Which of the 12 crystals of space group Immm has a maximum zone-centre phonon frequency without LO shift within 30 cm⁻¹ of 546 cm⁻¹? I calculated the candidates in turn with PBE, using VASP. The mean nearest-neighbour distance of each candidate is known from earlier calculations and is listed below.

| candidate | mean nearest-neighbour distance (Å) |
|---|---|
| Co2Rh | 2.552 |
| KNa2Cl3 | 2.864 |
| YGa2N3 | 2.148 |
| Mg2ZnO3 | 2.122 |
| Cs3BrCl2 | 3.545 |
| TiGe3O8 | 1.911 |
| Zr3GeO8 | 2.003 |
| Na2PtO2 | 2.180 |
| K3BrCl2 | 3.200 |
| TiSi3O8 | 1.798 |
| ZrHf3O8 | 2.096 |
| TiTaSi2 | 2.580 |

The choice of the next candidate is guided by earlier results for crystals of space group Immm, in which a larger mean nearest-neighbour distance mostly coincided with a lower maximum zone-centre phonon frequency without LO shift.

1. Starting with Co2Rh, the result is 224 cm⁻¹.
2. The value is too low. Moving to a smaller mean nearest-neighbour distance, the next candidate was TiGe3O8, with 1.911 Å, and it gave 795 cm⁻¹.
3. A linear estimate from the last two results points to a mean nearest-neighbour distance near 2.191 Å. The closest remaining candidate is Na2PtO2, at 2.180 Å, which gives 529 cm⁻¹.

This crystal is accordingly the one that was being looked for, and no further candidates need to be examined.